The question is at which strain along [001] under uniaxial stress the minimum direct gap of TiO2 (Pbcn) comes to 2.66 eV to within 0.01 eV. It is answered by calculations with optB88-vdW in SIESTA. No setting other than -0.8, 0, +0.8 and +1.6 % can be used in the runs.

Starting at +1.6 %, the calculation yields 2.52 eV. Since the result at the extreme setting was already too low, the search continues on the one remaining side with 0 %, which gives 2.63 eV. Drawing a straight line through the two latest results puts the target near −0.44 %, so the next run is at −0.8 %. It gives 2.66 eV. That lies within the tolerance, and no further runs are needed.